## A search over the share of S replaced by Se for a wanted density of Cu2AuAsS4 (P-42m)

We look for the share of S replaced by Se that brings the density of Cu2AuAsS4 (P-42m) to 5.934 g/cm³ within 0.040 g/cm³, calculating with PET-OMat-S in UPET. Calculations are available only at the following settings: 0, 25, 50, 75 and 100 %.

Run 1 is made at 75 %. It gives 6.116 g/cm³. The result exceeds the target. With only one run the direction is unclear, so 25 % is tried as a second point and gives 5.716 g/cm³. A linear estimate from the last two points puts the target near 52 %, so the run is made at 50 %, the closest setting available, and gives 5.925 g/cm³. The result lies close enough to the target of 5.934 g/cm³, and the search stops after three runs.

The following table gathers the runs described so far, listed in the sequence in which they were performed.

```
share replaced (%)	density (g/cm³)
75	6.116
25	5.716
50	5.925
```